Which of 12 crystals that contain nitrogen comes to an elastic constant C33 of 599 GPa, within 20 GPa, was determined through successive PBEsol calculations in VASP, one candidate per run.

The candidates and their volume per atom, as known from earlier calculations, are set out below.

```json
[
  {"candidate": "AlGa2As2N", "structure": "I-4m2", "volume per atom (Å³)": 18.405},
  {"candidate": "AlBN2", "structure": "P-4m2", "volume per atom (Å³)": 8.062},
  {"candidate": "AlB2N3", "structure": "I-4m2", "volume per atom (Å³)": 7.276},
  {"candidate": "AgAu2N", "structure": "P4/mmm", "volume per atom (Å³)": 18.975},
  {"candidate": "HfTaN2", "structure": "P-3m1", "volume per atom (Å³)": 11.154},
  {"candidate": "Al2Ga3InN6", "structure": "P31m", "volume per atom (Å³)": 11.632},
  {"candidate": "ZrVN2", "structure": "R-3m", "volume per atom (Å³)": 10.116},
  {"candidate": "Hf2CN", "structure": "P4/mmm", "volume per atom (Å³)": 11.763},
  {"candidate": "ZrTiN2", "structure": "R-3m", "volume per atom (Å³)": 10.571},
  {"candidate": "TiSiCN", "structure": "P4/mmm", "volume per atom (Å³)": 9.208},
  {"candidate": "Nb2Mo3N5", "structure": "P-6m2", "volume per atom (Å³)": 10.206},
  {"candidate": "YSc2InN4", "structure": "P4/mmm", "volume per atom (Å³)": 12.416}
]
```

The choice was guided by earlier results for crystals that contain nitrogen, in which a larger volume per atom usually accompanied a lower elastic constant C33.

For AgAu2N, the first crystal calculated, the elastic constant C33 is 159 GPa. This is too low, so a crystal with a smaller volume per atom is taken next: ZrTiN2, with a volume per atom of 10.571 Å³. It gives 466 GPa. Since the value falls short of the target, the next candidate is AlBN2, whose volume per atom is smaller at 8.062 Å³. Its result is 516 GPa. As the value is below the target, AlB2N3 is chosen next for its smaller volume per atom of 7.276 Å³, and it gives 607 GPa. This crystal is therefore the one that was sought, and the search ended there.